## Searching films that contain gallium for a target minimum direct gap

We search 11 films that contain gallium for a minimum direct gap of 2.0 eV, allowing 0.1 eV. One candidate at a time is calculated with PBE in VASP. Previous calculations supply the mean nearest-neighbour distance for all candidates. They are collected in the following table.

| candidate | crystal structure | film | mean nearest-neighbour distance (Å) |
|---|---|---|---|
| Ga4InSb2As3(010) | Imm2 | 4.3 Å | 2.519 |
| GaIn2SbAs2(010) | Imm2 | 19.6 Å | 2.592 |
| Al4GaP5(100) | I-4m2 | 5.8 Å | 2.355 |
| YSc2GaIn2N6(110) | – | 10 Å, Ga at the surface | 2.160 |
| GaInAsP(11-20) | P3m1 | 6.2 Å | 2.438 |
| ScGaO3(100) | Pnma | 8.1 Å | 1.948 |
| Al4GaAs4P(11-20) | R3m | 8.0 Å | 2.428 |
| YAlGaN3(100) | P2_1 | 15.3 Å | 1.951 |
| Al2GaP3(11-20) | P3m1 | 7.8 Å | 2.349 |
| GaAl3N4(11-20) | R-3m | 7.3 Å | 1.975 |
| GaPO4(100) | I-4 | 10.0 Å | 1.595 |

Among films that contain gallium, a larger mean nearest-neighbour distance mostly goes with a smaller minimum direct gap, as earlier results show. The search uses this to pick candidates. First comes GaIn2SbAs2(010), whose minimum direct gap is 0.2 eV. Below the target: the next choice is GaAl3N4(11-20), with a smaller mean nearest-neighbour distance of 1.975 Å, giving 0.2 eV. This is too low, so the next candidate has a smaller mean nearest-neighbour distance: GaPO4(100), at 1.595 Å. It gives 3.1 eV. The value exceeds the target. A crystal with a larger mean nearest-neighbour distance is next, ScGaO3(100) with 1.948 Å, and it gives 2.4 eV. This is too high, so the next candidate has a larger mean nearest-neighbour distance: YAlGaN3(100), at 1.951 Å. It gives 2.0 eV. The match is within the tolerance, so the search over crystals is complete.